The search covers 9 crystals of space group Pm, with a target effective electron mass of 0.325 mₑ and a tolerance of 0.050 mₑ. The effective electron mass of one candidate at a time is calculated with PBEsol in VASP.

For each candidate, the minimum direct gap from previous calculations is given in the table below.

| candidate | minimum direct gap (eV) |
|---|---|
| Zr2SnPb3O9 | 2.728 |
| ZnGa2In2CdO8 | 0.859 |
| YSc2Ga3N6 | 1.155 |
| Sc2In3B3N8 | 0.913 |
| MgZnCd2Te4 | 0.963 |
| Ba2Sc4ZrHfO12 | 3.586 |
| AlGa5N6 | 2.037 |
| Zr2TiPb3O9 | 2.770 |
| TaNbP2O8 | 1.829 |

The choice of candidates follows a trend seen in earlier results for crystals of space group Pm, where a larger minimum direct gap mostly goes with a larger effective electron mass.

Candidate 1 is TaNbP2O8, and the result is 1.759 mₑ. This is above the target, so the next candidate has a smaller minimum direct gap: ZnGa2In2CdO8, with a minimum direct gap of 0.859 eV. It gives 0.167 mₑ. A straight line through the last two results puts the target at a minimum direct gap of about 0.955 eV. Of the remaining candidates, MgZnCd2Te4 comes nearest (0.963 eV) and gives 0.088 mₑ. For MgZnCd2Te4, the result departed from the target, in contrast to the expected trend. This shows that the minimum direct gap alone does not decide the result. The search continues. With the result too low, the search turns to a larger minimum direct gap. YSc2Ga3N6, with 1.155 eV, gives 0.342 mₑ. This matches the target within the tolerance, so this crystal is the one sought.